Finding the right biaxial strain in the (001) plane for the mean nearest-neighbour distance of LiGa2Pd (Heusler)

Our aim was to tune the biaxial strain in the (001) plane until the mean nearest-neighbour distance of LiGa2Pd (Heusler) came within 0.001 Å of 2.657 Å. All runs were done in GPAW with r2SCAN. Our choice was restricted to the settings we could actually run, which were 0, +0.8, +1.6 and +2.4 %.

The run at 0 % comes out at 2.645 Å. Our current value is too low. From physics we expect that stretching a crystal usually moves its atoms apart. Following that, we chose +0.8 %, and it gave 2.648 Å. The last step went the right way but not far enough, so we went on to +1.6 %. It gives 2.653 Å. From a straight line through the last two runs we expect the target at about +2.24 %. The nearest setting is +2.4 %, giving 2.658 Å. This meets the target of 2.657 Å within the tolerance, which ends the search.

All of the runs described so far are summarised in the table below, in the order in which they were made.

```
strain (%)  mean nearest-neighbour distance (Å)
0                                         2.645
0.8                                       2.648
1.6                                       2.653
2.4                                       2.658
```